# Which share of Ge replaced by C gives SiGe (zinc blende) the wanted volume per atom

At which share of Ge replaced by C does SiGe (zinc blende) have a volume per atom of 16.4 Å³, within 0.6 Å³? The calculations below, done with r2SCAN in GPAW, answer this. We can only run the calculations at 0, 25, 50, 75 and 100 %.

The first setting is 100 %. The result is 10.4 Å³. With the first run at the limit of the range giving a value that was too low, every remaining setting lies on one side of it. Next in line was 50 %, which gave 15.2 Å³. Still short of the target in the right direction. A run at 0 %, further on, gives 21.5 Å³. The results at 0 % and 50 % bracket the target. At 25 %, between them, the value is 18.1 Å³. Between the neighbouring settings 25 % and 50 %, the result crosses 16.4 Å³, but neither one is within the tolerance. So no available setting meets the target. The closest result is 15.2 Å³, from 50 %. Linear interpolation puts 16.4 Å³ at about 40 %.